Which crystal has a mean nearest-neighbour distance of 2.139 Å, within 0.020 Å? There are 8 crystals that contain iron to choose from. We calculate the mean nearest-neighbour distance for one at a time, with PBEsol+U in VASP. For every candidate we already know the mean atomic mass. The table gives it.

```
candidate     structure  mean atomic mass (u)
FeSbI            Pmn2_1                   102
NbFeSb     half-Heusler                    90
AlFeO3              R32                    26
FePI             Pmn2_1                    71
Ba2FePbO6         Fm-3m                    63
FeAsI            Pmn2_1                    86
FeO                R-3m                    36
BiFeO3              R3c                    63
```

Among crystals that contain iron, a higher mean atomic mass mostly goes with a larger mean nearest-neighbour distance. This is known from earlier results, and it guides our choice.

1. First we calculate FePI. This gives 2.358 Å.
2. Too high. We move to a lower mean atomic mass and choose FeO (36 u). This gives 2.123 Å.

This crystal is the one we were looking for.